## Dependence of the transverse strain of Sr3TiMoO7 (I4mm) on strain along [100] under uniaxial stress

The question is at which strain along [100] under uniaxial stress the transverse strain of Sr3TiMoO7 (I4mm) comes to -0.207 % to within 0.040 %. It is answered by calculations with PBEsol in VASP. Calculations can be carried out at the following settings only: -1.6, -0.8, +0.8 and +1.6 %.

First setting: -0.8 %. Result: 0.162 %.

The current result is too high. It is known that a crystal that is stretched in one direction usually shrinks across it, so the search moves to +1.6 %, where the value is -0.360 %.

Estimate (straight line through the last two runs): about +0.90 %. Next run at +0.8 %, nearest available. Result: -0.184 %.

The value is within the tolerance, which ends the search after three runs.